Target: a band gap of 2.403 eV, within 0.070 eV. Candidates: 9 crystals of space group P-4m2. Method: revTPSS in VASP, one candidate per run. The table lists the mean nearest-neighbour distance of each candidate, taken from earlier calculations.

```
candidate  mean nearest-neighbour distance (Å)
Al2AsP                                   2.404
In2AsP                                   2.591
GaAlSb2                                  2.661
GaInAs2                                  2.521
Hg2TeSe                                  2.746
Ga2AsP                                   2.396
ScNbO4                                   2.024
HfTiO4                                   1.997
AlInP2                                   2.427
```

Among crystals of space group P-4m2, those with a larger mean nearest-neighbour distance mostly have a smaller band gap, according to earlier results. The search uses this trend.

1. The first candidate is Hg2TeSe. Its band gap comes out at 0.000 eV.
2. Since the value is too low, we try HfTiO4. Its mean nearest-neighbour distance of 1.997 Å is smaller. The result is 2.418 eV.

It meets the target within the tolerance. The search ends after two runs.